Among 12 crystals of space group P-3m1, we seek one with an effective hole mass of 0.26 mₑ (within 0.06 mₑ). Candidates are calculated singly, with r2SCAN+rVV10 in VASP, until one meets this.

Earlier calculations give the minimum direct gap for every candidate, as set out in the following table.

```
candidate    minimum direct gap (eV)
Lu2Ge2O5                         1.0
Ce2HfO6                          1.9
Ge2Bi2Se5                        0.6
PtSnS4                           1.8
Ce2TiO6                          1.3
Sc2Ge2Te5                        0.8
MgH2O2                           5.3
LaScAl2O6                        4.2
Sc4GeTe7                         1.2
Y2Ge2Te5                         1.0
Rb2Al2Sb2O7                      4.0
ZnCdTe2                          0.6
```

Among crystals of space group P-3m1, a larger minimum direct gap has mostly gone together with a larger effective hole mass in earlier results, and this is used to choose among the candidates.

For the first candidate, LaScAl2O6, the effective hole mass comes out at 1.69 mₑ.

Since the value exceeds the target, the next candidate should have a smaller minimum direct gap. This is Ce2HfO6, at 1.9 eV, which yields 1.87 mₑ.

The result for Ce2HfO6 moved away from the target, against the rule of thumb, so minimum direct gap is not all that counts. The search goes on. As the result lies above the target, the next choice is Ge2Bi2Se5, with a smaller minimum direct gap of 0.6 eV. It gives 0.24 mₑ.

This crystal is therefore the one we were looking for, and no further candidates need checking.